**Selection among crystals that contain aluminium by estimated Vickers hardness**

The aim is to identify, among 12 crystals that contain aluminium, a crystal whose estimated Vickers hardness is 11.0 GPa within 0.4 GPa. Candidates are calculated sequentially with r2SCAN, using the unnamed code. Earlier calculations give the following values of formation energy for the candidates.

```
candidate           formation energy (eV/atom)
Al2GaN3 (Cmc2_1)                        -1.303
Al2AsP (P3m1)                           -0.683
AlSb (zinc blende)                      -0.270
AlInAs2 (P-4m2)                         -0.501
AlGaIn2P4 (Cm)                          -0.491
AlGaInN3 (Cm)                           -0.751
Al5GaAs6 (P31m)                         -0.596
Al4AsP3 (Amm2)                          -0.714
AlB2SbAsP (Cm)                          -0.013
Al5AsN4 (I-4)                           -1.193
AlGaInSb3 (P6_3mc)                      -0.213
AlIn3As3N (P3m1)                        -0.211
```

The selection relies on a trend seen in earlier results for crystals that contain aluminium: a higher formation energy mostly accompanies a lower estimated Vickers hardness. The first candidate is Al4AsP3, with a calculated estimated Vickers hardness of 7.5 GPa. Since the value falls short of the target, the search moves to a lower formation energy and takes Al5AsN4 (-1.193 eV/atom). Its result is 14.8 GPa. As the result lies above the target, AlGaInN3 is chosen next for its higher formation energy of -0.751 eV/atom. It yields 14.3 GPa. With a target of 11.0 GPa, the search yields no match after three runs. The results and the guiding rule indicate a formation energy between -0.751 eV/atom and -0.714 eV/atom for the wanted crystal, but the untried candidates all lie outside this interval. The result nearest to it was that of AlGaInN3, 14.3 GPa.